The share of Nb replaced by Ta at which NbVN2 (P3m1) attains a given density

The question is at which share of Nb replaced by Ta the density of NbVN2 (P3m1) reaches 6.74 g/cm³, within 0.20 g/cm³. Calculations with LDA in SIESTA answer it. Calculations are available only at 0, 33.3, 66.7 and 100 %.

The initial run at 33.3 % yields 7.30 g/cm³. This is too high, and a single run does not show which way to go, so a second run is made at 0 %. It gives 6.22 g/cm³. Neither 0 % nor 33.3 %, adjacent among the available settings, gives a result within the tolerance, although the target of 6.74 g/cm³ lies between them. The better of the two is 0 %, with 6.22 g/cm³. A straight line through both results meets the target at roughly 16 %.